### Finding the biaxial strain in the (110) plane at which Ir (fcc) reaches a target in-plane stress

At what biaxial strain in the (110) plane is the in-plane stress of Ir (fcc) -12.194 GPa, to within 3.000 GPa? We find out with LDA calculations in GPAW 26.7.0. Runs are possible only at -3, -1.5, +1.5 and +3 %.

A run at -3 % opens the search with -28.740 GPa. The current result is too low. It is known that more stretching needs more tensile stress. This points to +1.5 %, which gives 12.121 GPa. By a straight line through the two latest runs, the target falls at about -1.2 %. The closest setting, -1.5 %, yields -13.762 GPa. This meets the target of -12.194 GPa within the tolerance, and the search stops.